Finding the biaxial strain in the (001) plane that gives ScAlGaN3 (Imm2) a chosen band gap

At which biaxial strain in the (001) plane does ScAlGaN3 (Imm2) have a band gap of 1.548 eV, within 0.010 eV? Calculations with PBE in VASP 6.6.1 provide the answer. We cannot choose the setting freely, because runs are possible only at -1, 0, +1 and +2 %.

The search begins at 0 %, where the value is 1.640 eV. We are above the target, and with only one run the way forward is not clear. At +2 % the value is 1.785 eV. Drawing a straight line through the last two results, we expect the target near -1.3 %. We run the closest available setting, -1 %, and obtain 1.551 eV. Since this lies within the tolerance, no further runs are needed. In total the search took three runs.